Aim: find which of 10 films that contain bismuth reaches an ionisation energy of 3.90 eV, give or take 0.10 eV. Method r2SCAN, program unnamed, one crystal at a time. Earlier calculations give the following mean nearest-neighbour distance for the candidates:

```
candidate	crystal structure	film	mean nearest-neighbour distance (Å)
LaBiTeO2(100)	I4mm	4.0 Å	2.35
GaBiTeO6(11-20)	P312	5.2 Å	1.89
Na3BiO4(100)	I-42m	7.9 Å	2.08
AlBiO3(11-20)	R-3	7.6 Å	1.91
Sr2Ca2Bi2O(100)	Imm2	9.6 Å	2.72
AlInBiAs(11-20)	R3m	11.2 Å	2.57
BaSrBiCl(110)	P4/mmm	6.6 Å	3.25
TlBiTe2(10-10)	R-3m	7.9 Å	3.01
Bi2SeO6(110)	Ccce	10.7 Å	1.89
Ga5Bi3Sb2(110)	–	11 Å, Sb at the surface	2.70
```

Among films that contain bismuth, a larger mean nearest-neighbour distance has mostly gone with a lower ionisation energy in earlier results, so I let the mean nearest-neighbour distance guide my choice.

I start with GaBiTeO6(11-20): 7.53 eV.

Above target, so I go to TlBiTe2(10-10), with a larger mean nearest-neighbour distance of 3.01 Å, and get 4.56 eV.

Since the value is too high, I pick BaSrBiCl(110), whose mean nearest-neighbour distance is larger at 3.25 Å. Result: 3.41 eV.

Stopping the search. The rule I followed, together with the results so far, points to a mean nearest-neighbour distance between 3.01 Å and 3.25 Å for the crystal I am after. I have no untried candidate in that window. Of everything I computed, BaSrBiCl(110) came closest, at 3.41 eV.